The question is which biaxial strain in the (110) plane brings the in-plane stress of K2AgF4 (I4/mmm) to 0.27 GPa, within 0.06 GPa. It is answered with PBEsol in GPAW. The data set covers -1.5, -0.75, +0.75 and +1.5 % and no other settings.

The first run, at -1.5 %, gives -0.64 GPa. The last value was too low. It is known that more stretching needs more tensile stress. The next run therefore uses -0.75 %, and the result is -0.32 GPa.

By a straight line through the last two points, the target lies at about +0.63 %. Nearest setting: +0.75 %. Result: 0.31 GPa. The target is met within the tolerance. The search ends after three runs.